For HfTi2NbO8 (Pmmm), the pressure is varied until the lattice parameter b equals 6.5783 Å within 0.0080 Å. All runs use rev-vdW-DF2 in CP2K 2026.2. Runs can be performed at the following settings only: 0, 4, 8 and 16 GPa.

The first run is made at 0 GPa. Result: 6.6671 Å.

So far the result is too high. It is known that pressure usually shortens the lattice parameters. The next setting was therefore 8 GPa, which gave 6.5833 Å. The target of 6.5783 Å is met within the tolerance. The search is complete after two runs.